The share of Ti replaced by Zr is to be found at which HfTi3O8 (C222) has a lattice parameter a of 5.46 Å, within 0.01 Å. Calculations are done with MACE-MPA-0 in MACE 0.3.16. No settings other than 0, 33.3, 66.7 and 100 % are available for runs.

The first run is made at 100 %. Result: 5.75 Å. An extreme setting was used first and produced a result above the target. Only one side of the range is left to search. 66.7 % gave 5.64 Å. The last two runs, joined by a straight line, point to about 12 %. At 0 %, the nearest available, 5.46 Å is obtained. The target of 5.46 Å is met within the tolerance. The search is complete after three runs.

All runs described above are listed below in the order in which they were made.

| share replaced (%) | a (Å) |
|---|---|
| 100 | 5.75 |
| 66.7 | 5.64 |
| 0 | 5.46 |